At which biaxial strain in the (001) plane does the density of Cs2TiCl6 (Fm-3m) reach 3.326 g/cm³, to within 0.006 g/cm³? Calculations with PET-OMAD-S in UPET 0.3.1 answer this. No setting other than -0.8, 0, +0.8 and +1.6 % can be run.

The search begins at 0 %, which gives 3.309 g/cm³. -0.8 % is tried next because the value so far is too low and stretching a crystal usually lowers its density. The result is 3.340 g/cm³. The search ends without a match. -0.8 % and 0 % are neighbours among the available settings, and their results bracket 3.326 g/cm³, yet both fall outside the tolerance. The closer one is -0.8 %, with 3.340 g/cm³. Linear interpolation puts the target at about -0.44 %.